In this example we search 10 crystals of space group I4/mmm for a density of 7.4 g/cm³, allowing 0.4 g/cm³, and we calculate the density of one candidate at a time with r2SCAN in the unnamed code. To steer the search we use the mean atomic mass, which is already known for every candidate, as shown in the table below.

| candidate | mean atomic mass (u) |
|---|---|
| Au3Pd | 174.33 |
| Ti2TaW5 | 149.49 |
| Y2BiO2 | 83.76 |
| In2Ge3O6 | 49.41 |
| Ni2Si | 48.49 |
| Rb2AgPdF6 | 49.92 |
| Lu3InN4 | 86.97 |
| GaNi4Sn2Sb | 82.96 |
| Ca2GeO4 | 30.97 |
| LaScPb | 130.36 |

Among crystals of space group I4/mmm, a higher mean atomic mass has mostly gone together with a higher density in earlier results. We use this trend to decide which candidate to try next.

1. We start with Ca2GeO4, whose density comes out as 4.4 g/cm³.
2. As the last result is too low, we pick Rb2AgPdF6, whose mean atomic mass of 49.92 u is higher, and find 5.0 g/cm³.
3. A straight line through the last two results puts the target at a mean atomic mass of about 125.72 u. Of the crystals left, LaScPb comes nearest, with 130.36 u, and it gives 7.1 g/cm³.

The result lies close enough to the target of 7.4 g/cm³, and this crystal is therefore the one sought.